Target: a lattice parameter c of 9.16 Å for Sc2AlP3 (P-6m2), within 0.01 Å. Setting varied: pressure. Method: PBEsol in GPAW. Keep in mind that the calculations are available at 0, 2.5, 5, 7.5 and 10 GPa and at no other settings.

A first calculation at 10 GPa returns 9.06 Å. At this point the result is too low. It is known that pressure usually shortens the lattice parameters. Following that, the next run uses 5 GPa, and the value there is 9.16 Å. This is acceptably close to the target of 9.16 Å, so the search is complete.